The question here is at which biaxial strain in the (001) plane the volume per atom of YSc2InN4 (I-4m2) reaches 12.37 Å³, within 0.03 Å³. It is answered with LDA calculations in SIESTA 5.4.2. For this question the available runs cover -1, 0, +1 and +2 % only.

The search begins at 0 %, where the result is 12.14 Å³.

Given that stretching a crystal usually gives it more volume, a result that is too low calls for a move toward +1 %. The run there gives 12.30 Å³.

Since the target has not yet been reached, the search continues in the same direction to +2 %, where the result is 12.47 Å³.

No available setting reaches the target of 12.37 Å³ within the tolerance. It falls between the results of the neighbours +1 % and +2 %, of which +1 %, with 12.30 Å³, is the closer. Joining the two results with a straight line puts the target at approximately +1.4 %.